### Density of NiSi2 (fluorite) versus biaxial strain in the (111) plane: search for a target value

Target: a density of 4.81 g/cm³ for NiSi2 (fluorite), within 0.01 g/cm³. The biaxial strain in the (111) plane is varied, and each run is calculated with PBE in the unnamed plane-wave code. Only the settings -1.5, 0, +1.5 and +3 % are accessible to the calculations.

At 0 %, the first run yields 4.73 g/cm³.

Because stretching a crystal usually lowers its density, a value that is too low points to the next setting, -1.5 %. It gives 4.81 g/cm³. With the target of 4.81 g/cm³ met within tolerance, no further run is needed. The search took two runs.